The band gap of BeTe (zinc blende) is to be brought to 1.92 eV, within 0.02 eV, by adjusting the pressure. Each setting is calculated with PBE using the unnamed code. Calculations are available only at the following settings: -2, -1, 0, 0.7, 1.5, 3, 5, 7.5 and 10 GPa.

The first setting tried is 0 GPa, and the value there is 2.03 eV. That exceeds the target, but one point alone does not indicate which way to go. A second run at 0.7 GPa gives 2.00 eV. Drawing a straight line through the last two results gives about 2.57 GPa for the target. The run is made at 3 GPa, the nearest available setting, and yields 1.91 eV. As this falls within the tolerance, the search is complete.